Task: find the pressure at which the band gap of Ga7InSe7S (P3m1) reaches 1.31 eV, within 0.01 eV. Each trial is an r2SCAN+D3(BJ) calculation in VASP 6.6.1. Runs can only be set up at the following settings: 0, 1.5, 3, 4.5 and 6 GPa.

Starting at 3 GPa, the result is 1.20 eV. This is too low, and a single run does not show which way to go, so a second run is made at 6 GPa. It gives 1.04 eV.

The last two runs, joined by a straight line, point to about 0.9 GPa. At 1.5 GPa, the nearest setting available, the result is 1.31 eV. With this, the result is within the tolerance and we stop after three runs.